Among 8 crystals of space group P-31m that contain oxygen, we look for one whose transverse speed of sound comes to 3.091 km/s within 0.050 km/s, calculating the transverse speed of sound with r2SCAN in VASP 6.6.1 for one candidate after another.

The table below gives the volume per atom of every candidate, taken from earlier calculations.

\begin{tabular}{lr}
\hline
candidate & volume per atom (Å³) \\
\hline
PbAs2O6 & 12.73 \\
SrAs2O6 & 12.51 \\
CaAs2O6 & 11.55 \\
SrNi2O6 & 12.23 \\
CdAs2O6 & 11.13 \\
SrPd2O6 & 13.87 \\
SrPt2O6 & 14.17 \\
PbSb2O6 & 14.71 \\
\hline
\end{tabular}

Earlier results for crystals of space group P-31m that contain oxygen show that those with a larger volume per atom mostly have a lower transverse speed of sound. This guides the choice among the candidates.

1. Taking CdAs2O6 as the first candidate, we obtain a transverse speed of sound of 3.449 km/s.
2. Being too high, this points towards a larger volume per atom. The candidate CaAs2O6, with a volume per atom of 11.55 Å³, gives 4.046 km/s.
3. The result for CaAs2O6 departs from the target, against the rule of thumb, which makes clear that the volume per atom is not all that counts. The search proceeds nonetheless. As the last result is too high, we move to SrPd2O6, whose volume per atom is larger at 13.87 Å³, and obtain 2.532 km/s.
4. Joining the last two results by a straight line suggests a volume per atom of about 13.01 Å³ for the target. Among the crystals not yet calculated, PbAs2O6, with 12.73 Å³, lies nearest, and its result is 3.090 km/s.

That agrees with 3.091 km/s within the tolerance, so this crystal is the one we were looking for.